# Setting the volume per atom of InAu2 (P6_3/mmc) through adjustment of the pressure

For InAu2 (P6_3/mmc), the pressure is sought at which the volume per atom equals 17.455 Å³ within 0.100 Å³. The search uses PET-OMat-S as implemented in UPET 0.3.1. Only the settings 0, 5, 10 and 15 GPa are available for these runs.

The search begins at 0 GPa, where the value is 19.779 Å³. The value so far is too high. Since pressure lowers the volume per atom, the next setting lies on the side this indicates, and 5 GPa gives 18.773 Å³. The last two points, joined by a straight line, meet the target at around 11.6 GPa. Taking the nearest available setting, 10 GPa, the result is 18.068 Å³. On a linear estimate from the two most recent runs, the target lies near 14.3 GPa. A run at 15 GPa, the nearest available setting, gives 17.520 Å³. This is within tolerance of the target, so the search ends here.